## The mean nearest-neighbour distance across crystals that contain chlorine and the search for a target value

The study searches 10 crystals that contain chlorine for one with a mean nearest-neighbour distance of 2.2066 Å, within 0.0300 Å. We compute the mean nearest-neighbour distance for one candidate after another, using r2SCAN+D3(BJ) in VASP 6.6.1.

The table lists the mean atomic mass of each candidate, which is already known.

| candidate | structure | mean atomic mass (u) |
|---|---|---|
| Cs2CaH2Cl2 | P4/mmm | 54.1 |
| BeBrCl | Ima2 | 41.5 |
| YCl3 | C2/m | 48.8 |
| H3CCl | P2_1/c | 10.1 |
| SbI3Cl8 | P-1 | 65.5 |
| NbNCl | Pmn2_1 | 47.5 |
| Mg3I5Cl | P31m | 82.5 |
| HgCl | rock salt | 118.0 |
| BeCl2 | CdI2 type | 26.6 |
| NbCl3O | P4_2/mnm | 43.1 |

Among crystals that contain chlorine, a higher mean atomic mass mostly goes with a larger mean nearest-neighbour distance, according to earlier results. The search uses this to pick the next candidate.

HgCl comes first and gives 2.9511 Å. Since the value lies above the target, we choose a lower mean atomic mass and calculate SbI3Cl8 (65.5 u), which gives 2.4228 Å. A linear estimate from the last two results suggests a mean atomic mass of about 44.0 u. Among those left, NbCl3O is nearest, at 43.1 u. Its result is 2.1862 Å. This crystal is the one the search looks for, so it ends here.